**Biaxial strain in the (001) plane and the mean nearest-neighbour distance of K2Se (antifluorite)**

Calculations with r2SCAN in VASP were used to find at which biaxial strain in the (001) plane the mean nearest-neighbour distance of K2Se (antifluorite) came to 3.3487 Å, within 0.0030 Å. Runs were possible only at -1.5, 0, +1.5 and +3 %.

The starting point was +3 %, where the value came out as 3.3715 Å. The value so far was too high. Since stretching a crystal usually moves its atoms apart, the next run used +1.5 %, which gave 3.3489 Å. The result matched the target of 3.3487 Å within the tolerance, and no further runs were made.